The goal is an elastic constant C33 of 311 GPa, within 9 GPa, and the candidates are 8 crystals of space group R-3m. Calculations with PBEsol in the unnamed code are done for one candidate at a time. Previous calculations provide the mean nearest-neighbour distance for all candidates, summarised here.

| candidate | mean nearest-neighbour distance (Å) |
|---|---|
| ThB2C | 1.77 |
| LiAlO2 | 1.96 |
| K4BrCl3 | 3.15 |
| ZrNiSi4 | 2.37 |
| TiNiSi4 | 2.35 |
| SiSn | 2.54 |
| HfNiSi4 | 2.37 |
| GaIn4N5 | 2.27 |

Earlier results for crystals of space group R-3m show that those with a larger mean nearest-neighbour distance mostly have a lower elastic constant C33. This guides the choice of candidates.

The first candidate is HfNiSi4, and its elastic constant C33 comes out at 294 GPa. That is too low. A candidate with a smaller mean nearest-neighbour distance is needed, so TiNiSi4 (2.35 Å) comes next and gives 301 GPa. Since the value is too low, the next choice is GaIn4N5, with a smaller mean nearest-neighbour distance of 2.27 Å. The result is 369 GPa. The search stops here. Based on the results collected and the rule used for the search, the crystal we are looking for should have a mean nearest-neighbour distance between 2.27 Å and 2.35 Å, but no candidate that has not yet been tried lies in that interval. The nearest value found was 301 GPa, for TiNiSi4.